Locating a prescribed volume per atom within a set of crystals of three elements

The search covers 10 crystals of three elements. The target is a volume per atom of 10.5 Å³ with a tolerance of 0.8 Å³, and each candidate is calculated singly with PET-OMAD-S+D3(BJ) in UPET.

The table below lists the candidates together with their mean atomic mass, which is already known.

| candidate | structure | mean atomic mass (u) |
|---|---|---|
| CdSnTe2 | P-4m2 | 122 |
| AlIn2As3 | C222_1 | 80 |
| GaInAs2 | Pmn2_1 | 84 |
| ZrRhAs | half-Heusler | 90 |
| B2SbP | P-4m2 | 44 |
| ZnCdTe2 | P3m1 | 108 |
| MgTiN2 | R-3m | 25 |
| Bi2TeSe | P3m1 | 156 |
| ZrTiO4 | P-4m2 | 34 |
| GaIn2As3 | Imm2 | 87 |

For crystals of three elements, those with a higher mean atomic mass have mostly shown a larger volume per atom in earlier results. The choice of the next candidate follows this pattern.

The calculation begins with MgTiN2 and yields 9.4 Å³. The value falls short of the target, so the search moves to a higher mean atomic mass. The next candidate, ZrTiO4, has 34 u. It yields 10.2 Å³. The candidate ZrTiO4 gives 10.2 Å³ and so meets the target of 10.5 Å³. In all, two runs were made.